In this search, the setting that changes is the share of Si replaced by Ge, and the goal is a longitudinal speed of sound of 5.122 km/s for Si3Sn (Fmm2), within 0.080 km/s. All runs use GFN1-xTB in tblite. Only the following settings can be computed: 0, 33.3, 66.7 and 100 %.

The first run, at 100 %, gives 4.215 km/s. The first run already used a setting at one end of the available range, and its result came out too low. That leaves only settings on one side to try, so the next run uses 66.7 %. It gives 4.559 km/s. The last two points, joined by a straight line, suggest about 12 %. So the next run is at 0 %, the nearest setting, with a result of 5.741 km/s. A straight line through the last two runs reaches the target at about 35 %. The nearest available setting is 33.3 %, which gives 5.067 km/s. With this, the target of 5.122 km/s is met within the tolerance, and no further runs are needed.